Candidates among crystals of space group Imm2 for a set lattice thermal conductivity at 300 K

The search covers 14 crystals of space group Imm2. The goal is a lattice thermal conductivity at 300 K within 1.00 W/(m K) of 26.87 W/(m K), computed with PET-OMAD-S in UPET 0.3.1 for one candidate after another.

From earlier calculations, the candidates have the following Debye temperatures:

| candidate | elastic Debye temperature (K) |
|---|---|
| Cd2HgSeS2 | 178.01 |
| Si9Ge | 522.06 |
| Si9Pb | 404.71 |
| ZnCdHgSe3 | 188.85 |
| Si9Sn | 460.50 |
| AlIn2Sb3 | 214.99 |
| AlIn2As3 | 258.35 |
| In5Sb3As2 | 206.18 |
| AlIn2P3 | 328.21 |
| ZnCdHgTe3 | 161.97 |
| Ga5SbAs4 | 298.23 |
| MgCd2S3 | 237.57 |
| Al5Sb3As2 | 307.18 |
| Al5SbAs4 | 343.17 |

The choice follows a trend from earlier results for crystals of space group Imm2: where the Debye temperature is higher, the lattice thermal conductivity at 300 K is mostly higher as well.

The first candidate is Ga5SbAs4, with a lattice thermal conductivity at 300 K of 17.67 W/(m K).

This is too low, so the next candidate has a higher Debye temperature: Si9Pb, at 404.71 K. It gives 20.15 W/(m K).

The last result is below the target, so Si9Sn follows, whose Debye temperature of 460.50 K is higher. It yields 26.00 W/(m K).

With this result, the crystal fits the target of 26.87 W/(m K), and no further candidates are needed. The search took three runs.